At which biaxial strain in the (001) plane does the mean nearest-neighbour distance of Ni3PdSi4 (Pm) reach 2.3060 Å, within 0.0010 Å? PBEsol calculations in VASP 6.6.1 answer this. The entries for this crystal cover -3, -1.5, 0, +1.5 and +3 % and no other settings.

First run: 0 %, giving 2.2986 Å. The last result is too low. As stretching a crystal usually moves its atoms apart, the next candidate is +1.5 %, whose run gives 2.3056 Å. This satisfies the tolerance. No more settings are tried.